### Screening crystals of space group Cm that contain nitrogen for a target band gap

You want to know which of 13 crystals of space group Cm that contain nitrogen comes to a band gap of 1.817 eV, give or take 0.070 eV. I work through them one at a time with PBE in SIESTA.

Each candidate's mean atomic mass, already known beforehand, is in the table below.

| candidate | mean atomic mass (u) |
|---|---|
| TiTa5N3 | 111 |
| AlGa3InN5 | 42 |
| ScBN2 | 21 |
| AlGa2As3N6 | 40 |
| Al2In6AsN7 | 57 |
| Al2GaIn3N6 | 46 |
| Al2In6SbN7 | 60 |
| Al2GaIn3As3N3 | 61 |
| Al2In6PN7 | 54 |
| Al2InN3 | 35 |
| ScGa2In3N6 | 51 |
| SiGeN2O | 29 |
| ScAlIn4N6 | 51 |

For crystals of space group Cm that contain nitrogen, earlier results show the band gap mostly falling as the mean atomic mass rises. I use this to pick the next candidate. My first calculation is for SiGeN2O and gives 3.273 eV. The value is too high. Next is Al2In6SbN7, with a higher mean atomic mass of 60 u, and it gives 0.000 eV. The linear estimate from the last two results points to a mean atomic mass of about 43 u. AlGa3InN5 is nearest among those left, with 42 u, and comes out at 1.349 eV. From the last two results, a straight line gives about 36 u for the mean atomic mass. I take Al2InN3 (35 u), the nearest candidate left, and get 1.811 eV. It falls within the tolerance, so this crystal is the one, found after four runs.